Searching crystals of space group P-6m2 for a given net spin moment per atom

Here the goal is a net spin moment per atom of 1.469 μB, to within 0.070 μB, among 10 crystals of space group P-6m2. I did the calculations one by one with LDA in CP2K. Before these calculations, the geometries had already been relaxed with PBE. For each candidate, the density of states near the Fermi level is known from earlier calculations and is shown below.

```
candidate  DOS within 0.2 eV of the Fermi level (states/eV per atom)
Mn3Fe3Sn2                                                      0.994
Fe3Mo3Sn2                                                      0.513
Cr3Fe3Sn2                                                      1.804
V3Fe3Sn2                                                       0.799
AlCo4Ge                                                        1.534
Cr2SbP                                                         0.792
Mn6GaBi                                                        1.048
Cr3Fe3Pb2                                                      2.002
Mn2BiSb                                                        0.520
GaFe6Bi                                                        0.638
```

For crystals of space group P-6m2, earlier results show that those with a higher density of states near the Fermi level mostly have a smaller net spin moment per atom, so I used that to guide the choice.

For Mn2BiSb, my first candidate, the net spin moment per atom is 1.742 μB. This is too high, so a crystal with a higher density of states near the Fermi level is next: GaFe6Bi, with 0.638 states/eV per atom. It gives 1.861 μB. That result for GaFe6Bi goes against the trend, so the density of states near the Fermi level alone doesn't decide it. I continued from this point. Since the value is too high, the next choice is Mn3Fe3Sn2, whose density of states near the Fermi level is higher at 0.994 states/eV per atom. The result is 1.739 μB. A straight line through the last two results puts the target at a density of states near the Fermi level of about 1.782 states/eV per atom. Of the candidates left, Cr3Fe3Sn2 comes nearest with 1.804 states/eV per atom, and it gives 0.000 μB. Fitting a straight line to the last two results, the target should be at a density of states near the Fermi level of roughly 1.120 states/eV per atom. The closest remaining candidate is Mn6GaBi (1.048 states/eV per atom), which gives 1.505 μB. This is the one, and the search ends here.